Finding the right density among crystals that contain oxygen

Looking for a density of 4.99 g/cm³ within 0.20 g/cm³ among 11 crystals that contain oxygen, calculating one candidate at a time with PBE+SOC in the unnamed code.

Here is the mean atomic mass for every candidate, known before the search:

\begin{tabular}{lr}
\hline
candidate & mean atomic mass (u) \\
\hline
Cd3HgO4 (Pm-3m) & 75 \\
SrO (rock salt) & 52 \\
ZrO2 (Pm) & 41 \\
Cu2O (Pn-3m) & 48 \\
KTaO3 (cubic perovskite) & 54 \\
GdO (zinc blende) & 87 \\
SrTiO3 (cubic perovskite) & 37 \\
BaZrO3 (Pmm2) & 55 \\
ZrO2 (P4\_2/nmc) & 41 \\
Re2SnO4 (I4/mmm) & 79 \\
CuCrO2 (R3m) & 37 \\
\hline
\end{tabular}

Earlier work on crystals that contain oxygen suggests a rule of thumb: where the mean atomic mass is higher, the density is mostly higher too. We follow it here. The first run is Re2SnO4, giving 8.78 g/cm³. The last result is above the target, so the search moves to a lower mean atomic mass. SrTiO3, with 37 u, gives 5.00 g/cm³. This is the crystal we were looking for, found after two runs.